Using SevenNet-0 in SevenNet, we calculate the longitudinal speed of sound of 10 crystals that contain cadmium one by one until a value of 5.0 km/s, within 0.1 km/s, is found. For each candidate, the mean nearest-neighbour distance from earlier calculations is given below.

\begin{tabular}{lrr}
\hline
candidate & structure & mean nearest-neighbour distance (Å) \\
\hline
ZnCd2HgS4 & Cm & 2.4618 \\
CdGeSe2 & P4/mmm & 2.8505 \\
CdSnP2 & Amm2 & 2.5271 \\
Th8CdCu3 & P422 & 3.0059 \\
Ba3Mg2CdB3O9F3 & R3 & 1.7758 \\
MgCdSe2 & P-4m2 & 2.6244 \\
Cd2TeSe & P-4m2 & 2.7494 \\
Mg3Cd5O8 & Pm & 2.0930 \\
Ti2MnCdO6 & R3 & 1.9508 \\
Cd2TeSe & P4/mmm & 2.9780 \\
\hline
\end{tabular}

Earlier results for crystals that contain cadmium show that those with a larger mean nearest-neighbour distance mostly have a lower longitudinal speed of sound. This guides the choice of candidates.

We start with CdGeSe2, which gives 4.1 km/s. To raise the result, we select ZnCd2HgS4, with a smaller mean nearest-neighbour distance of 2.4618 Å. Its value is 3.8 km/s. The result for ZnCd2HgS4 does not follow the expected trend and moves away from the target. The mean nearest-neighbour distance is therefore not the sole influence, and further candidates are calculated. Since the result falls short of the target, the next candidate has a smaller mean nearest-neighbour distance. This is Ti2MnCdO6 (1.9508 Å), which gives 6.4 km/s. A straight line through the last two results puts the target at a mean nearest-neighbour distance of about 2.2260 Å. Of the remaining candidates, Mg3Cd5O8 comes nearest (2.0930 Å), and it gives 5.0 km/s. With a result matching 5.0 km/s, this crystal is the one sought, identified after four runs.